The target is a phonon-limited electron mobility at 300 K normal to the strained plane of 1257.83 cm²/(V s) for BN (zinc blende). A deviation of up to 20.00 cm²/(V s) is acceptable. We change the biaxial strain in the (111) plane and calculate with PBEsol in Quantum ESPRESSO 7.5. The mobility also draws on other calculations: HSE06 bands from VASP, and GGA electron–phonon couplings from Quantum ESPRESSO. Keep in mind that only a few settings are available. They are -2, -1, 0, +1 and +2 %.

First we try 0 %. We obtain 1143.49 cm²/(V s). We are too low. A single run cannot show the right direction. The second run, at −1 %, gives 1246.06 cm²/(V s). We have hit the target within the tolerance. The search is over.